This section describes a search for the biaxial strain in the (001) plane at which the calculated mean nearest-neighbour distance of RbCu4Te3 (P4/mmm) equals 2.7389 Å within 0.0006 Å. All runs used PBEsol as implemented in SIESTA. Runs are available at 0, +1.5, +3 and +4.5 % and at no other settings.

We began at 0 %, which yields 2.7373 Å.

Because stretching a crystal usually moves its atoms apart, a result that is too low points towards +3 %. The calculation at that setting gives 2.7442 Å.

The target therefore lies between the results at 0 % and +3 %, so +1.5 %, which lies between them, was tried next. It gives 2.7389 Å.

This lies within the tolerance, and the search ends here.